Which of 9 crystals that contain niobium reaches a bulk modulus of 226.8 GPa, within 4.0 GPa? We answer this with PET-OMat-S in UPET, calculating one candidate at a time.

Each candidate already has a formation energy from earlier calculations. The table collects these values.

| candidate | formation energy (eV/atom) |
|---|---|
| NbV4C5 (I4/mmm) | -0.4345 |
| ZrNbCN (I4_1md) | -1.0925 |
| Nb2Co2CuAg (Pmna) | 0.1950 |
| TaNb3Si4C8 (I-4m2) | 0.1939 |
| Ti2NbAl12Mo (P4/mmm) | -0.3782 |
| NbV3C4 (Cmmm) | -0.4389 |
| TaNbMo2P4 (Pmm2) | -0.7945 |
| Nb3Co6PtW3 (Cm) | -0.1406 |
| Zr2TaNbC2N2 (Pm) | -1.1330 |

Among crystals that contain niobium, a higher formation energy mostly goes with a lower bulk modulus, according to earlier results. The search uses this to pick candidates.

1. TaNb3Si4C8 comes first and gives a bulk modulus of 184.5 GPa.
2. Too low, so we choose Nb3Co6PtW3, whose formation energy is lower at -0.1406 eV/atom. Its result is 224.9 GPa.

With this result inside the tolerance, the search is complete.